Finding the share of Be replaced by Mg that gives BeTe (zinc blende) the wanted volume per atom

Using r2SCAN in VASP, we look for the share of Be replaced by Mg at which BeTe (zinc blende) reaches a volume per atom of 25.2 Å³, allowing 0.6 Å³ either way. Only a fixed set of settings is available for runs, namely 0, 25, 75 and 100 %.

The first result, at 100 %, is 33.7 Å³. With the first run at one end of the range and its value too high, the remaining choices all lie on one side. Running 25 % gives 25.4 Å³. With that, the result is inside the tolerance and no further runs are needed.